Work function screening of films that contain germanium

The task is to find which of 11 films that contain germanium has a work function of 4.32 eV, within 0.02 eV. We calculate the work function one candidate at a time with PBE in Quantum ESPRESSO. For each candidate, the mean nearest-neighbour distance is known from earlier calculations and appears in the following table.

| candidate | crystal structure | film | mean nearest-neighbour distance (Å) |
|---|---|---|---|
| Mo3Si4Ge2(001) | C2/m | 12.4 Å | 2.581 |
| PdPt4Si2Ge(010) | – | 12 Å, Pd at the surface | 2.392 |
| W3Si4Ge2(001) | – | 12 Å, Ge at the surface | 2.617 |
| ZrGe(10-10) | NiAs type | 6.6 Å | 2.721 |
| NiPdGe(100) | P4/nmm | 3.6 Å | 2.446 |
| W2MoSi5Ge(010) | Cm | 4.6 Å | 2.550 |
| TiNbGe4(110) | F222 | 8.7 Å | 2.609 |
| CoCuSiGe(010) | Pmn2_1 | 16.9 Å | 2.338 |
| Ta2NbGe6(001) | C222 | 6.8 Å | 2.658 |
| PdPtSiGe(100) | Pmn2_1 | 5.4 Å | 2.433 |
| NiPdGe2(100) | Pmn2_1 | 5.3 Å | 2.386 |

Earlier results for films that contain germanium show that a larger mean nearest-neighbour distance mostly goes with a smaller work function. This guides the choice of the next candidate. We start with W3Si4Ge2(001), which gives 4.49 eV. Above target. Next comes ZrGe(10-10), with a larger mean nearest-neighbour distance (2.721 Å), and the result is 4.24 eV. The straight line through the two latest results hits the target near a mean nearest-neighbour distance of 2.688 Å. Ta2NbGe6(001), at 2.658 Å, is the nearest remaining choice and returns 4.35 eV. After three runs, the search stops with no hit. The rule that guides it points to a mean nearest-neighbour distance from 2.658 Å to 2.721 Å, and the remaining candidates all lie outside that window. Ta2NbGe6(001) comes closest, with 4.35 eV.